### The biaxial strain in the (010) plane at which PbSO3 (P2_1/m) attains a given band gap

To determine the biaxial strain in the (010) plane at which PbSO3 (P2_1/m) attains a band gap of 3.944 eV, within 0.005 eV, a series of LAK calculations was carried out in VASP 6.6.1. Before the calculations, the structures were relaxed with PBEsol. Calculations are available only at 0, +0.75, +1.5 and +2.25 %, so the search is confined to these settings.

Starting at 0 %, the calculation gives 4.011 eV. With the first run placed at one end of the range of settings and its result too high, the remaining candidates all lay on one side, and the following run, at +0.75 %, gave 3.974 eV. A straight line through the last two results reaches the target at about +1.36 %. The nearest available setting is +1.5 %, which gives 3.942 eV. That result falls within the tolerance, which brought the search to an end.